Density of TaWSe3S (Pm) as a function of strain along [100] under uniaxial stress

The target is a density of 8.84 g/cm³ for TaWSe3S (Pm), with a tolerance of 0.01 g/cm³. The setting varied is strain along [100] under uniaxial stress, and each point is calculated with PBE+D3(BJ) in VASP. Calculations are available only at -1.5, 0, +1.5 and +3 %.

The first run, at 0 %, gives 8.76 g/cm³.

Because stretching a crystal usually lowers its density, a value that is too low points to -1.5 % as the next setting. That run gives 8.84 g/cm³. This meets the target within the tolerance, which ends the search.